The aim was to identify, among 16 crystals of three elements, a crystal whose transverse speed of sound is 1.870 km/s to within 0.100 km/s, with each candidate calculated in turn by PBEsol in VASP. From earlier calculations, the volume per atom is available for all candidates. These values are listed below.

| candidate | structure | volume per atom (Å³) |
|---|---|---|
| GePb3Se4 | Pm-3m | 26.8 |
| SrPbF4 | P4/mmm | 16.5 |
| Ca2PdO3 | Immm | 12.9 |
| PbZrO3 | cubic perovskite | 14.2 |
| RuOs3Si4 | Im-3m | 12.6 |
| MnCoNi6 | P4/mmm | 10.6 |
| Mg4ZnO5 | C2/m | 9.4 |
| Sc2AsSe | R-3m | 19.9 |
| AlInSe3 | R-3 | 22.8 |
| Sc3In2N5 | I4/mmm | 11.8 |
| GaAlP2 | P-4m2 | 20.3 |
| Si7SnC8 | F-43m | 11.0 |
| BaAsH | R3m | 25.0 |
| AlNO4 | I-4 | 10.9 |
| CaIrSi3 | I4mm | 17.1 |
| Cs3CdCl5 | I4/mcm | 34.7 |

For crystals of three elements, earlier results indicate that the transverse speed of sound is mostly lower where the volume per atom is larger. We use this to guide the choice. Calculated first, SrPbF4 has a transverse speed of sound of 2.149 km/s. With the result above the target, we turned to CaIrSi3, whose volume per atom of 17.1 Å³ is larger, and found 2.755 km/s. The result for CaIrSi3 runs counter to the rule of thumb and lies further from the target, so the volume per atom does not settle the matter by itself. Being too high, this led us to a candidate with a larger volume per atom, namely AlInSe3 (22.8 Å³), for which the calculation gives 2.137 km/s. On a linear estimate, the target should be met at a volume per atom near 25.3 Å³. BaAsH, with a volume per atom of 25.0 Å³, is the nearest of the remaining crystals and gives 1.937 km/s. Since this lies within the tolerance, this crystal is the one that was looked for, and four runs were needed in all.